Screening of crystals that contain cobalt for a target bulk modulus

Calculations with PET-OMat-S in UPET 0.3.1 were performed for one candidate at a time, to identify which of 16 crystals that contain cobalt has a bulk modulus of 192.47 GPa within 5.00 GPa.

Values of the volume per atom from earlier calculations are collected below for all candidates.

| candidate | structure | volume per atom (Å³) |
|---|---|---|
| Al5CoPt3Ru | Amm2 | 13.84 |
| Fe2CoPt2 | I4mm | 13.26 |
| Fe6CoNi | P4/mmm | 11.53 |
| CoPdPtW | Pmmm | 14.25 |
| FeCoRuGe | F-43m | 12.76 |
| Ba2Mg3ZrHfCo2 | Pm | 25.27 |
| Fe5Co6NiPt2 | P4mm | 12.00 |
| Co6W | I4/mmm | 11.61 |
| VAlCoCu | P4mm | 12.38 |
| AlIn3Co2Ni2 | I4mm | 14.60 |
| Co6Ni5Rh | P3m1 | 11.19 |
| Al8CoCu2Rh | P422 | 14.85 |
| CoSnF6 | Fm-3m | 16.52 |
| TiNb2CoCu6 | P4mm | 13.53 |
| Co2Ag2SiGe3 | Pm | 15.59 |
| TiCoAg2 | P4mm | 15.79 |

Earlier results for crystals that contain cobalt show that those with a larger volume per atom mostly have a lower bulk modulus. This trend guided the choice of candidates. The first candidate is Ba2Mg3ZrHfCo2, with a bulk modulus of 38.48 GPa. This is below the target, so a crystal with a smaller volume per atom was chosen next: TiCoAg2, whose volume per atom is 15.79 Å³. It gives 105.78 GPa. Too low. Moving to a smaller volume per atom, the next candidate is Co6Ni5Rh (11.19 Å³), which yields 192.25 GPa. With this result within the tolerance, the search is complete. It required three runs.